## Which of the crystals that contain oxygen has the wanted maximum atomic spin moment

Of 10 crystals that contain oxygen, one is sought whose maximum atomic spin moment is 1.180 μB, within 0.200 μB. Runs use PBE in CP2K 2026.2, one candidate after another. Crystal structures were relaxed with PBEsol before these calculations.

The table lists the density of states near the Fermi level for each candidate, taken from earlier calculations.

```
candidate          DOS within 0.2 eV of the Fermi level (states/eV per atom)
ZnCu2SnO4 (P-3m1)                                                      0.621
KTiSeO (Pmm2)                                                          0.460
MnGa2SnO6 (P-6m2)                                                      0.215
NbCrO4 (Cmmm)                                                          0.141
Mg2MnZnO4 (P4mm)                                                       0.061
BaYCrCuO5 (P4mm)                                                       0.277
CaHfFe2O6 (R32)                                                        0.454
HfVO4 (Cmmm)                                                           0.439
AlRuBi2O6 (C2/m)                                                       0.414
SrMn2PbO6 (Fm-3m)                                                      0.186
```

For crystals that contain oxygen, earlier results link a higher density of states near the Fermi level with a smaller maximum atomic spin moment in most cases. That trend steers the choice of candidate.

First candidate: CaHfFe2O6. It gives 2.724 μB. That is too high, so next comes a crystal with a higher density of states near the Fermi level: ZnCu2SnO4, at 0.621 states/eV per atom. It gives 0.000 μB. The result falls short. Choosing a lower density of states near the Fermi level leads to KTiSeO (0.460 states/eV per atom), which gives 1.144 μB. The crystal matches the target of 1.180 μB, so no further crystals need checking.